**Finding the biaxial strain in the (001) plane at which FePt (P4/mmm) reaches a target maximum zone-centre phonon frequency without LO shift**

We want a maximum zone-centre phonon frequency without LO shift of 136.78 cm⁻¹ for FePt (P4/mmm), within 0.50 cm⁻¹. The setting to change is the biaxial strain in the (001) plane. All runs are SevenNet-0 calculations in SevenNet 0.13.0. Only a fixed set of settings can be used. These are -1.6, -0.8, 0, +0.8 and +1.6 %.

Our first calculation is at 0 %. It yields 139.18 cm⁻¹. The result is too high, and one run cannot tell us which way to move. At -1.6 % we get 135.70 cm⁻¹. By a straight line through the last two runs, the target lies near -1.10 %. The nearest setting is -0.8 %. It yields 137.03 cm⁻¹. This meets the target. The search is over after three runs.